For SnO (P4/nmm), the number of layers is sought at which the minimum direct gap equals 2.2 eV within 0.1 eV. The search uses PBE+D3(BJ) as implemented in GPAW. The available runs are restricted to 1, 2, 3 and 4 layers.

The search begins at 4 layers, where the value is 1.8 eV. The first run was made at one end of the range of settings, and its value came out too low. Only settings on one side of it therefore remain, so 2 layers was run next, giving 2.2 eV. That lies within tolerance of the target of 2.2 eV, and the search stops after two runs.